The question addressed here is at which pressure the maximum atomic spin moment of CoCu2SnSe4 (Fmm2) comes to 1.77 μB within 0.01 μB. Calculations with PBEsol in GPAW 26.7.0 with local orbitals provide the answer. Calculations are available only at the settings 0, 1.5, 3 and 4.5 GPa.

The opening run is made at 0 GPa and gives 1.82 μB.

The value from the first run, made at the end of the available range, is too high. The search accordingly moves to the settings that remain on one side, beginning with 3 GPa, which gives 1.73 μB.

By a linear estimate through the last two points, the target lies at about 1.7 GPa. The next run therefore uses 1.5 GPa and gives 1.77 μB.

This satisfies the tolerance, which concludes the search.

The table below collects the runs described above in chronological order.

| pressure (GPa) | max. spin moment of an atom (μB) |
|---|---|
| 0 | 1.82 |
| 3 | 1.73 |
| 1.5 | 1.77 |